Calculations with PBE in GPAW are used to find the biaxial strain in the (001) plane at which the strain normal to the plane of CrCuF4 (Cmmm) equals 2.45 % to within 0.20 %. Within this work, runs are possible at -2.4, -1.2, +1.2 and +2.4 % and at no other settings.

Starting at +2.4 %, the calculation gives -1.95 %. It is known that a crystal that is stretched in a plane usually gets thinner across it. With the present value too low, the next run therefore uses +1.2 %, which yields -1.03 %.

From a straight line through the last two points, about -3.3 % should reach the target. Running at the nearest setting, -2.4 %, gives 2.31 %. With this value inside the tolerance, the search is complete after three runs.